Here, 9 crystals of the WC type that contain silver are candidates. One of them should have a minimum optical phonon frequency of 94.6 cm⁻¹, within 1.0 cm⁻¹. The candidates are calculated one by one with PBEsol, using VASP. The candidates are listed below, with their known mean atomic mass.

```
candidate	mean atomic mass (u)
AgSb	114.81
CuAg	85.71
NiAg	83.28
CoAg	83.40
GaAg	88.80
AgSn	113.29
AgRu	104.47
AgPd	107.15
AgMo	101.91
```

It has been found for crystals of the WC type that contain silver that, where the mean atomic mass is higher, the minimum optical phonon frequency is mostly lower. This guides the search.

First, NiAg is calculated. The result is 100.3 cm⁻¹. The value is too high. The next candidate, GaAg, has a higher mean atomic mass (88.80 u). For it, 83.7 cm⁻¹ is obtained. A straight line through the last two results puts the target at a mean atomic mass of about 85.18 u. Of the crystals left, CuAg comes nearest, with 85.71 u. It gives 94.7 cm⁻¹. The target of 94.6 cm⁻¹ is met by this crystal. The search stops here.